Using r2SCAN+D3(BJ) in the unnamed plane-wave code, we look for the share of Se replaced by S at which Bi2TeSe2 (R-3m) has a mean nearest-neighbour distance of 2.895 Å, give or take 0.003 Å. Calculations are only available at the following settings: 0, 25, 50, 75 and 100 %.

The starting point is 50 %, with a result of 2.888 Å. Too low so far. Since one run gives no direction, we add a run at 100 % and get 2.842 Å. We moved away from the target with that step, so we turn around and try 25 %. The result there is 2.895 Å. This is close enough to the target of 2.895 Å, and the search ends after three runs.